The question was what share of Si replaced by Ge brings the lattice parameter a of SiC (zinc blende) to 4.434 Å, give or take 0.010 Å. I searched for the answer with PBE in Quantum ESPRESSO 7.5. Runs are possible only at 0, 25, 50, 75 and 100 %.

I began with 75 %, which gave 4.547 Å. The value was above the target. Since a single run doesn't show the direction, I made a second one at 100 %, which gave 4.604 Å.

A straight line through the last two runs reaches the target at about 25 %. The nearest setting I could use was 25 %, and it gave 4.434 Å. That falls within the tolerance, so I did not need further runs. It took three runs in all.

The table below collects the runs described above, in the order in which I made them.

```
share replaced (%),a (Å)
75,4.547
100,4.604
25,4.434
```